Using CP2K 2026.2 with PBE, I went through 16 films with (110) faces one at a time to find one with a minimum direct gap of 2.3 eV, within 0.1 eV.

Earlier calculations give the mean nearest-neighbour distance of every candidate, listed below.

```
candidate     crystal structure                     film  mean nearest-neighbour distance (Å)
In2SbAs(110)                  –   9 Å, As at the surface                                 2.75
In2SbP(110)                   –   8 Å, Sb at the surface                                 2.60
BAs(110)            zinc blende                   13.5 Å                                 2.06
LaTaO4(110)                C2/m                    7.7 Å                                 1.98
BN(110)             zinc blende                    9.0 Å                                 1.53
AlN(110)                      –  11 Å, Al at the surface                                 1.86
InSb(110)           zinc blende                    9.3 Å                                 2.87
GaCuSe2(110)              I-42d                    3.9 Å                                 2.38
AlAs(110)           zinc blende                   10.1 Å                                 2.46
AlSb(110)           zinc blende                   13.2 Å                                 2.69
LiAgCl2(110)                  –   7 Å, Ag at the surface                                 2.54
AlP(110)            zinc blende                   15.6 Å                                 2.36
InAs(110)           zinc blende                   10.9 Å                                 2.67
CaO(110)              rock salt                   10.2 Å                                 2.31
ZnO(110)            zinc blende                    8.2 Å                                 1.95
HfC(110)            zinc blende                    3.6 Å                                 2.06
```

Past results on films with (110) faces point one way. A larger mean nearest-neighbour distance usually comes with a smaller minimum direct gap, and that helps decide what to try. Candidate 1 is AlSb(110), with a minimum direct gap of 1.3 eV. The result is below the target, so the next candidate should have a smaller mean nearest-neighbour distance. CaO(110) has 2.31 Å and comes out at 2.3 eV. This crystal fits the target of 2.3 eV. The search ends here.